**Picking one of the films that contain oxygen by its ionisation energy**

Using PBEsol+D3 in SIESTA, the ionisation energy of 10 films that contain oxygen is calculated one at a time until one comes to 6.5 eV, within 0.1 eV. I should mention that the geometries were relaxed with PBE before these calculations were done. Here is the band gap of each candidate, as known from earlier calculations:

| candidate | crystal structure | film | band gap (eV) |
|---|---|---|---|
| GeSnO4(001) | I4_1/a | 10.9 Å | 0.913 |
| InCuO2(11-20) | P6_3/mmc | 5.0 Å | 0.264 |
| Mg2SnO4(100) | Pbam | 5.2 Å | 2.065 |
| Zn2CdO3(11-20) | P3m1 | 6.7 Å | 1.151 |
| ZnCdO2(11-20) | R3m | 5.1 Å | 1.167 |
| Al2O3(100) | C2/m | 17.4 Å | 4.074 |
| Cd2SiO4(010) | Pbam | 9.7 Å | 0.496 |
| Mg2ZnCdO4(11-20) | P3m1 | 8.4 Å | 1.472 |
| AlGaO3(11-20) | R3c | 7.4 Å | 2.088 |
| ZnO(10-10) | wurtzite | 5.7 Å | 1.556 |

For films that contain oxygen, earlier results suggest that the band gap and the ionisation energy mostly rise together: a larger band gap tends to mean a higher ionisation energy. I chose the candidates with this in mind. The first calculation, for Mg2ZnCdO4(11-20), gave 5.4 eV. The value is too low, so the next choice was AlGaO3(11-20), whose band gap is larger at 2.088 eV. It came out at 7.1 eV. From the two latest results, a straight line suggests a band gap of roughly 1.871 eV. Among the remaining candidates, Mg2SnO4(100) is closest with 2.065 eV. Its result was 6.5 eV. That matches the target of 6.5 eV within the tolerance, so this is the crystal I was looking for. It took three runs to find it.